At what thickness of a film with (010) faces does the electron affinity of CdSiN2 (Pna2_1) come to 3.612 eV, within 0.005 eV? This is settled by calculations with HSE06 in the unnamed code. Calculations are available only at 6.7, 10, 13.3 and 16.7 Å.

Starting at 16.7 Å, the result is 3.514 eV.
The first run, at the extreme end of the available settings, gives a value below the target, so only the settings on one side remain. The next is 13.3 Å, which gives 3.539 eV.
Since the last step fell short in the right direction, the next run goes on to 10 Å and gives 3.578 eV.
The direction was right but the step too small, so 6.7 Å is tried next, giving 3.615 eV.
This falls within the tolerance, which concludes the search.